**Selection from crystals that contain lutetium by longitudinal speed of sound**

Here the question is which of 16 crystals that contain lutetium reaches a longitudinal speed of sound of 4.0 km/s within 0.1 km/s, answered by calculating one candidate at a time with SevenNet-l3i5 in SevenNet 0.13.0. Each candidate's mean atomic mass, known before the search, is shown below.

```
candidate    structure  mean atomic mass (u)
Gd4Lu3ScO12        P-1                  69.5
LuYO3             P3m1                  62.4
LuYAl2O6        P2_1/c                  41.4
LaLu2YO6            Pm                  67.4
LuNbO4            P2_1                  55.3
LuTaO4            Cmmm                  70.0
LuTaSi2O8        I-4m2                  45.0
LuGaO3          P6_3cm                  58.5
LuRe2SiC          Cmcm                 117.5
LuScAlBiO6          R3                  55.2
LuN          rock salt                  94.5
Lu2ScAlO6           R3                  51.8
Lu2GaInO6           R3                  63.0
LuS          rock salt                 103.5
CsLuSeS         P2_1/m                 104.7
LuNbSi2O8        I-4m2                  37.7
```

In earlier results for crystals that contain lutetium, a higher mean atomic mass usually came with a lower longitudinal speed of sound. Candidates were selected with this in mind.

For Lu2ScAlO6, the first candidate, the result is 6.1 km/s.

The value lies above the target. The search therefore moves to LuS, whose mean atomic mass of 103.5 u is higher, and obtains 4.0 km/s.

Because this result lies within the tolerance, this crystal is the one sought, identified after two runs.